The question is which of 16 crystals of three elements has a net spin moment per atom of 0.174 μB, within 0.010 μB. The net spin moment per atom is calculated with PBEsol in CP2K, one candidate after the other. Before these calculations, all structures had been relaxed with PBE+D3(BJ).

Earlier calculations provide the density of states near the Fermi level for all candidates, as listed here.

<table>
<tr><th>candidate</th><th>structure</th><th>DOS within 0.2 eV of the Fermi level (states/eV per atom)</th></tr>
<tr><td>ReTeS</td><td>P-6m2</td><td>0.8</td></tr>
<tr><td>TiReSe4</td><td>P-6m2</td><td>0.7</td></tr>
<tr><td>VSeS</td><td>P6_3mc</td><td>0.4</td></tr>
<tr><td>HfVS4</td><td>P2/m</td><td>0.5</td></tr>
<tr><td>ReWSe4</td><td>P-6m2</td><td>0.6</td></tr>
<tr><td>TaVS4</td><td>P-6m2</td><td>0.6</td></tr>
<tr><td>HfVSe4</td><td>P2/m</td><td>0.5</td></tr>
<tr><td>VSbS4</td><td>P3m1</td><td>0.5</td></tr>
<tr><td>VTeSe</td><td>P-6m2</td><td>0.6</td></tr>
<tr><td>NbFeS4</td><td>P-6m2</td><td>0.9</td></tr>
<tr><td>TaFeS4</td><td>P-6m2</td><td>0.9</td></tr>
<tr><td>TaVSe4</td><td>P-6m2</td><td>0.6</td></tr>
<tr><td>VWS4</td><td>P-6m2</td><td>0.3</td></tr>
<tr><td>ReTeSe</td><td>P-6m2</td><td>0.9</td></tr>
<tr><td>TaMnS4</td><td>P-6m2</td><td>0.7</td></tr>
<tr><td>VWSe4</td><td>P-6m2</td><td>0.3</td></tr>
</table>

The choice follows a trend seen in earlier results for crystals of three elements. When the density of states near the Fermi level is higher, the net spin moment per atom is mostly smaller.

1. First we calculate VSeS. The net spin moment per atom is 0.256 μB.
2. This is too high. So a crystal with a higher density of states near the Fermi level is next: TaVS4, with 0.6 states/eV per atom. It gives 0.129 μB.
3. This is too low. So a crystal with a lower density of states near the Fermi level is next: HfVS4, with 0.5 states/eV per atom. It gives 0.169 μB.

This is the one that was looked for. The search stops after three runs.